Finding the share of Sb replaced by As that gives GaIn4Sb5 (Imm2) the lattice parameter b we want

We want the share of Sb replaced by As at which the lattice parameter b of GaIn4Sb5 (Imm2) reaches 21.462 Å, within 0.070 Å, and we find it with PBEsol calculations in GPAW 26.7.0. We can only run calculations at 0, 40, 60, 80 and 100 %, so those are the settings we have to work with.

Running first at 40 %, we get 22.070 Å. We're above the target, but with a single run we can't tell which direction helps. So we run at 80 % and get 21.454 Å. Close enough: the result sits within the tolerance, so the search ends here.